For GeSnSe2 (single layer), the share of Sn replaced by Pb is sought at which the mean nearest-neighbour distance comes to 2.6477 Å, with a tolerance of 0.0020 Å. Each run uses SevenNet-l3i5 as implemented in SevenNet. The available runs are restricted to the settings 0, 33.3, 66.7 and 100 %.

The search starts at 66.7 %, where the result is 2.6317 Å.

The result lies below the target. To establish the direction, a second calculation is carried out at 33.3 %, which yields 2.6233 Å.

The last step led away from the target, so the search turns to the other side, at 100 %, which yields 2.6478 Å.

The value is within the tolerance of the target, so the search stops here, after three runs in total.